We look for the biaxial strain in the (0001) plane at which WS2 (P6_3/mmc) has a band gap of 0.956 eV (to within 0.006 eV), using rSCAN in GPAW. Before the calculations, the structures were relaxed using PBE+D3(BJ). Runs can be performed at -2.4, -1.2, 0, +1.2 and +2.4 %, but not at any intermediate setting.

Our first run is at 0 % and gives 0.973 eV. That is above the target. A second run, at +2.4 %, gives 0.800 eV and shows the direction. The results at 0 % and +2.4 % bracket the target. At +1.2 %, between the two, we obtain 0.957 eV. This lies within the tolerance, which completes the search.